Search among crystals that contain boron for a given density

One candidate at a time, rSCAN calculations in VASP are used to find which of 13 crystals that contain boron reaches a density of 5.2 g/cm³, to within 0.3 g/cm³. The candidates are listed with their known mean atomic masses:

<table>
<tr><th>candidate</th><th>structure</th><th>mean atomic mass (u)</th></tr>
<tr><td>TaGe2B</td><td>P3m1</td><td>84.3</td></tr>
<tr><td>Ta2NbB6</td><td>R-3m</td><td>57.7</td></tr>
<tr><td>VB2</td><td>P6/mmm</td><td>24.2</td></tr>
<tr><td>In3BN4</td><td>P-43m</td><td>51.4</td></tr>
<tr><td>Y3Al2BN6</td><td>P3m1</td><td>34.6</td></tr>
<tr><td>Fe2Co21B6</td><td>Fm-3m</td><td>48.8</td></tr>
<tr><td>ZrB2</td><td>P6/mmm</td><td>37.6</td></tr>
<tr><td>TaB2</td><td>P6/mmm</td><td>67.5</td></tr>
<tr><td>NbB2</td><td>P6/mmm</td><td>38.2</td></tr>
<tr><td>AlBN2</td><td>P-4m2</td><td>16.5</td></tr>
<tr><td>YB2</td><td>P6/mmm</td><td>36.8</td></tr>
<tr><td>HfB</td><td>Cmcm</td><td>94.7</td></tr>
<tr><td>Ta2MoB6</td><td>R-3m</td><td>58.1</td></tr>
</table>

Earlier results for crystals that contain boron show that those with a higher mean atomic mass mostly have a higher density. This trend, which holds for crystals that contain boron, was used to guide the choice.

In3BN4 is calculated first: 6.8 g/cm³. Too high. Next is ZrB2, whose mean atomic mass is lower (37.6 u). Result: 6.1 g/cm³. The target corresponds, by a straight line through the two latest results, to a mean atomic mass of about 19.9 u. AlBN2 is closest at 16.5 u. It gives 3.4 g/cm³. Linear estimate: mean atomic mass about 30.6 u. The closest remaining candidate is Y3Al2BN6, at 34.6 u. Result: 4.2 g/cm³. Below target, hence a candidate with a higher mean atomic mass: YB2 (mean atomic mass 36.8 u) gives 5.1 g/cm³. With this result the search ends, since this crystal is the one being looked for.